Goal: among 10 crystals of three elements, find one with a density of 5.60 g/cm³, within 0.10 g/cm³. Density is calculated one candidate at a time with PBE in VASP.

Candidates with their known mean atomic mass:

| candidate | mean atomic mass (u) |
|---|---|
| SnPb2S3 (P-3m1) | 105 |
| Li2Be3C2 (P-3m1) | 9 |
| LiP4Te3 (Pm-3m) | 64 |
| Ga2SeS2 (P-3m1) | 57 |
| Ca2SiN2 (P4/mbm) | 27 |
| Zn4Se3S (P-4m2) | 66 |
| SmBiH3 (cubic perovskite) | 72 |
| SrSn2O3 (I4/mmm) | 62 |
| GaIn3As4 (Im-3m) | 89 |
| Be3CdS4 (I-42m) | 33 |

For crystals of three elements, a higher mean atomic mass has mostly gone with a higher density in earlier results. That trend steers the selection.

Ca2SiN2 is run first and gives 3.37 g/cm³. The result is below target, so SrSn2O3, with a higher mean atomic mass of 62 u, is next. It gives 5.65 g/cm³. The result is close enough to 5.60 g/cm³, so this crystal is the one. Search finished.